The aim is to find which of 14 crystals of space group Pm-3m has a formation energy of -0.49 eV/atom, within 0.03 eV/atom. The formation energy is calculated for one candidate at a time, with TM in VASP. The candidates and their known mean atomic masses are listed below.

| candidate | mean atomic mass (u) |
|---|---|
| Ta3MoC4 | 85.9 |
| Y3ZnN | 69.2 |
| Ta3VC4 | 80.2 |
| Y3MgN | 61.0 |
| Y3CuN | 68.9 |
| Cd3PbTe4 | 131.9 |
| Ge3PbTe4 | 116.9 |
| Hg3PbTe4 | 164.9 |
| TiTa3C4 | 79.8 |
| Zn3PbTe4 | 114.2 |
| ZrTa3C4 | 85.3 |
| Sn3PbTe4 | 134.2 |
| Ta3WC4 | 96.8 |
| Y3CdN | 78.6 |

Within crystals of space group Pm-3m, earlier results show a trend. Those whose mean atomic mass is higher mostly have a formation energy that is higher. This trend guides which candidate is taken next.

The first calculation is for Y3CdN. It yields a formation energy of -0.93 eV/atom. A result that is too low calls for a higher mean atomic mass. The candidate Ge3PbTe4 has 116.9 u. It yields -0.08 eV/atom. A straight line through the last two points indicates a mean atomic mass of about 98.4 u, and Ta3WC4, whose mean atomic mass of 96.8 u is the nearest among the rest, returns -0.48 eV/atom. This value is within the tolerance. The search thus ends after three runs with this crystal.